## Finding the share of Ni replaced by Pd that gives CoNi3Si8 (Pmmm) the wanted density

This part looks for the share of Ni replaced by Pd that gives CoNi3Si8 (Pmmm) a density of 5.200 g/cm³, within 0.030 g/cm³. All runs use PBEsol in VASP 6.6.1. We can only run the calculation at 0, 33.3, 66.7 and 100 %.

We start at 100 %, which gives 5.618 g/cm³. A first run at the outermost setting gave a value that was too high. The only way to go from there is toward the other end, so we tried 66.7 % next and got 5.425 g/cm³. Following a straight line through the last two runs, the target falls at about 28 %. So the next run is at 33.3 %, the nearest available setting, giving 5.206 g/cm³. That is inside the tolerance for a target of 5.200 g/cm³, so we stop after three runs.